Tuning the maximum zone-centre phonon frequency without LO shift of ZrO2 (Pca2_1) by biaxial strain in the (001) plane

I wanted to know at which biaxial strain in the (001) plane the maximum zone-centre phonon frequency without LO shift of ZrO2 (Pca2_1) reaches 902.73 cm⁻¹, within 2.00 cm⁻¹. I answered this with calculations using rigid-ion Morse in LAMMPS 22 Jul 2025. Calculations are possible at -1, -0.5, 0, +0.5 and +1 % only, and at no other setting.

The first run, at +0.5 %, gives 880.87 cm⁻¹. The value is too low. With a single run the direction is not yet clear, so I tried 0 % next, which gives 889.76 cm⁻¹. A straight line through the last two runs reaches the target at about −0.73 %. The nearest setting available is −0.5 %, which gives 901.59 cm⁻¹. This is within the tolerance, so I ended the search here.

The following table repeats each run described above, in the sequence in which it was made.

| strain (%) | max. phonon at Γ, no LO shift (cm⁻¹) |
|---|---|
| 0.5 | 880.87 |
| 0 | 889.76 |
| −0.5 | 901.59 |